UPET calculations with PET-MAD-S 1.6 guide the search. The target is a volume per atom of 15.4 Å³ for HfTi3Si4 (Pm), within 0.1 Å³. We vary the biaxial strain in the (001) plane. The runs exist for -4.5, -3, -1.5 and 0 %, and for no other settings.

The first run, at -1.5 %, gives 15.1 Å³. Our current result is too low. Because stretching a crystal usually gives it more volume, we choose 0 % next. That run gives 15.4 Å³. This lies within the tolerance of the target, so the search ends.